## Search among crystals that contain silicon for a given effective hole mass

Goal: find one of 11 crystals that contain silicon with an effective hole mass of 0.697 mₑ, within 0.060 mₑ. Candidates are calculated one by one with PBEsol in GPAW. The table lists the band gap of each candidate from earlier calculations.

| candidate | band gap (eV) |
|---|---|
| TiSiN2O (Cm) | 2.080 |
| SiGe5 (Imm2) | 0.303 |
| Mg3ZnSi4O12 (C2) | 4.075 |
| Si2Ge (I-4m2) | 0.432 |
| Zr2SiSnO8 (Imm2) | 2.483 |
| Zr3Si3N8 (C2) | 1.500 |
| Si5Ge (Pmma) | 0.444 |
| SnSiO3 (cubic perovskite) | 1.066 |
| SiGe (P-3m1) | 0.375 |
| SiSnPb2O6 (R-3) | 1.426 |
| SiGe2SnO8 (Imm2) | 1.708 |

For crystals that contain silicon, earlier results link the two properties. Those with a larger band gap mostly have a larger effective hole mass. The next candidate is chosen on this basis.

First candidate: SiGe5. Result: 0.061 mₑ.

This falls short. The next candidate, Si5Ge, has a larger band gap of 0.444 eV. Its result is 0.198 mₑ.

The result is below the target. Next is SnSiO3, whose band gap is larger, at 1.066 eV. It gives 0.362 mₑ.

By a straight line through the last two points, the target lies at a band gap near 2.337 eV. We pick Zr2SiSnO8, with 2.483 eV. It gives 1.713 mₑ.

The last two results give a linear estimate: a band gap of about 1.417 eV. Of the candidates left, SiSnPb2O6 is closest, at 1.426 eV. It gives 0.687 mₑ.

This crystal is the match. The search took five runs.